The question is which of 14 crystals that contain niobium has a density of 5.53 g/cm³, within 0.30 g/cm³. I calculated the density one candidate at a time with PET-MAD-S 1.6 in UPET.

For each candidate I already had the mean atomic mass, shown in this table.

```
candidate   structure  mean atomic mass (u)
Nb4N5            I4/m                    49
NbS2         I4_1/amd                    52
NbBi           I4_1md                   151
NbWO5            I4mm                    51
NaNbO2       P6_3/mmc                    37
NbPF             Cmmm                    48
TaNbC2            P-6                    74
TaNbW2O8         Cmm2                    64
TaNbSiGe         Pmmm                    94
NbW4MoC6        P-6m2                    83
NaNbO3            R-3                    33
Hf2Ti2NbC5       Imm2                    61
Nb2Si3C5         Imm2                    33
TaNbRuC         P-6m2                    97
```

I chose the next candidate using a trend from earlier results: for crystals that contain niobium, a higher mean atomic mass mostly means a higher density.

I started with Nb4N5, which gives 7.26 g/cm³. With the value too high, the next candidate is NaNbO3, with a lower mean atomic mass (33 u). It yields 4.27 g/cm³. The straight line through the last two points hits the target around a mean atomic mass of 40 u. NaNbO2 is closest among the rest, with 37 u, and gives 5.61 g/cm³. So this crystal is the answer, after three runs.